Out of 13 crystals of space group I4_1/amd that contain oxygen, the search looks for one with a transverse speed of sound of 3.36 km/s ± 0.06 km/s. Each candidate is calculated in turn with PET-OMAD-S in UPET 0.3.1. Listed below is the mean atomic mass of each candidate, which is known beforehand.

```
candidate  mean atomic mass (u)
CaCrO4                    26.01
LiInO2                    38.44
LuPO4                     44.99
InPO4                     34.96
YPO4                      30.65
ZrTiO4                    33.85
ScPO4                     23.32
ScAsO4                    30.65
TiO2                      26.62
SnO2                      50.24
YAsO4                     37.97
YVO4                      33.97
ZrSiO4                    30.55
```

In earlier results for crystals of space group I4_1/amd that contain oxygen, the transverse speed of sound was mostly lower when the mean atomic mass was higher. This tendency is used to select among the candidates.

TiO2 is taken first. Its transverse speed of sound comes out as 3.72 km/s.

The value is above the target. Next comes a crystal with a higher mean atomic mass: YPO4, at 30.65 u. Its result is 3.91 km/s.

Contrary to the tendency assumed, YPO4 gives a result further from the target. Other factors besides the mean atomic mass evidently play a part. To bring the result down, a crystal with a higher mean atomic mass is chosen, namely YAsO4 at 37.97 u, and it yields 3.44 km/s.

On a straight line through the last two points, the target corresponds to a mean atomic mass of approximately 39.22 u. The nearest remaining crystal, LiInO2 (38.44 u), gives 3.34 km/s.

With this result the target of 3.36 km/s is met within the tolerance, and this crystal is therefore the answer.